For MgAl4CdO8 (F-43m), we look for the biaxial strain in the (001) plane that brings the strain normal to the plane to -1.6 %, within 0.4 %. Each setting is calculated with PBE, using VASP. Only the following settings can be run: -3, -1.5, +1.5 and +3 %.

Starting at -3 %, the value comes out as 3.7 %. Current value: too high. Because a crystal that is stretched in a plane usually gets thinner across it, the search moves toward -1.5 %. Result: 1.8 %. From the last two results, a straight line meets the target at roughly +1.2 %. The run at +1.5 %, the closest available, gives -1.8 %. With this, the target -1.6 % is met within the tolerance. The search is complete.